# Dependence of the mean nearest-neighbour distance of Ti5Se4 (I4/m) on share of Se replaced by S

At what share of Se replaced by S does the mean nearest-neighbour distance of Ti5Se4 (I4/m) come to 2.4571 Å, within 0.0030 Å? Calculations with PBEsol in VASP answer this. The runs are restricted to 0, 25, 50, 75 and 100 %.

Run one, at 50 %, gives 2.4838 Å. The result exceeds the target, and a single run fixes no direction, so a trial at 0 % is made, giving 2.5828 Å. By a straight line through the two latest runs, the target lies at about 63 %, so 75 % is next, giving 2.4634 Å. Going further in the same direction, the run at 100 % gives 2.4563 Å. The result matches the target of 2.4571 Å within the tolerance, so the search ends after four runs.

All runs are summarized below in the order in which they were carried out.

| share replaced (%) | mean nearest-neighbour distance (Å) |
|---|---|
| 50 | 2.4838 |
| 0 | 2.5828 |
| 75 | 2.4634 |
| 100 | 2.4563 |